The goal is to find, among 12 single layers, a crystal whose ionisation energy is 8.8 eV to within 0.1 eV. The ionisation energy was computed with LAK in VASP 6.6.1, candidate by candidate. Here is the band gap for each candidate, taken from earlier calculations:

| candidate | band gap (eV) |
|---|---|
| Bi2S3 | 1.7 |
| GeS2 | 2.1 |
| InTe | 1.6 |
| SrBiS2F | 1.4 |
| LiBiCl4 | 3.4 |
| Sc2Ge2S5 | 1.6 |
| InSe | 1.8 |
| BiCl3 | 3.9 |
| GaTe | 1.7 |
| AgBiCl4 | 2.2 |
| LiBrO4 | 4.3 |
| InS | 2.2 |

What helps here is that, in earlier results for single layers, a larger band gap has mostly come with a higher ionisation energy. So the band gap can guide which one to check.

Starting with InS, the calculated ionisation energy is 6.6 eV.

Since the result is below the target, I picked a crystal with a larger band gap, LiBrO4 with 4.3 eV, and got 8.8 eV.

This one meets the target of 8.8 eV, so the search ends here after two runs.